In this part I wanted to find out at which share of O replaced by N the lattice parameter c of TiNbO4 (Imm2) reaches 8.811 Å, within 0.010 Å. To answer this I ran calculations with r2SCAN in VASP. Runs were possible only at 0, 6.25, 12.5 and 25 %, so I had to choose from these values.

My first run, at 6.25 %, gave 9.015 Å. The value was above the target, but with only one run I did not know in which direction to change the setting. I therefore tried 12.5 % next and got 8.944 Å.

A linear estimate from the last two runs put the target at about 24.2 %. I could not use that value exactly, so I ran 25 % instead and obtained 8.813 Å. Since this lies within the tolerance, I took it as the final result and stopped.